For ZrNbSiGe (Pmm2), the pressure was sought at which the lattice parameter a equals 3.6945 Å, within 0.0030 Å. The answer was obtained from LDA calculations in VASP 6.6.1. Runs can only be carried out at the following settings: 0, 3, 6 and 12 GPa.

A value of 3.7099 Å was obtained from the first run, at 3 GPa. The run so far gave a value that is too high, and pressure usually shortens the lattice parameters. This points towards 6 GPa, which was run next and gave 3.6958 Å. This lies within the tolerance, and the search was stopped after two runs.